The runs below seek the strain along [111] under uniaxial stress at which BaTe (rock salt) has a minimum direct gap of 1.66 eV, within 0.01 eV. All of them were carried out with PBEsol in VASP. Calculations in this data set can be run only at -4.5, -3, -1.5 and 0 %, and no intermediate settings are available.

A first calculation at 0 % returns 1.79 eV. The search began at one end of the settings, where the result turned out too high. Only one direction was left open after that, and the following run, at -1.5 %, gave 1.75 eV. A linear estimate from the last two runs places the target near -4.9 %, so the next run is made at the nearest available setting, -4.5 %. It yields 1.66 eV. This is within the tolerance of the target, so the search ended here after three runs.